The question is at which thickness of a film with (100) faces the minimum direct gap of K2PtH4 (I4/mmm) reaches 4.54 eV, to within 0.03 eV. We answer it by calculation with PBE0@PBE in GPAW. For the structures themselves we relied on a previous relaxation with PBEsol. It is worth stating the constraint explicitly: the only settings available for runs are 5.7, 8.5, 11.4 and 14.2 Å.

We begin at 11.4 Å and obtain 4.63 eV.

We are too high, but one run does not show which direction lowers the value. A second run at 14.2 Å gives 4.54 eV.

That lies within the tolerance of the target, so the search ends here.